Search over biaxial strain in the (001) plane for a target band gap of Mg3Br4F2 (I4/mmm)

The question addressed is at which biaxial strain in the (001) plane the band gap of Mg3Br4F2 (I4/mmm) reaches 4.470 eV, within 0.009 eV. This is answered by HSE06@PBE calculations in GPAW. All calculations were performed on structures previously relaxed with PBEsol. Calculations can be carried out only at the following settings: -1.2, 0, +1.2 and +2.4 %.

A first run was made at 0 %, giving 4.533 eV. This value is too high, and from a single run the direction of the correction cannot be told, so a second run was made at -1.2 %. It gave 4.584 eV.

A straight line through the last two runs reaches the target at about +1.5 %. The nearest available setting, +1.2 %, was run next and gave 4.474 eV. The result lies within the tolerance of the target, and no further runs are made. In total, three runs were required.

A summary of all runs is given below, arranged in the order of their execution.

```
strain (%)	band gap (eV)
0	4.533
-1.2	4.584
1.2	4.474
```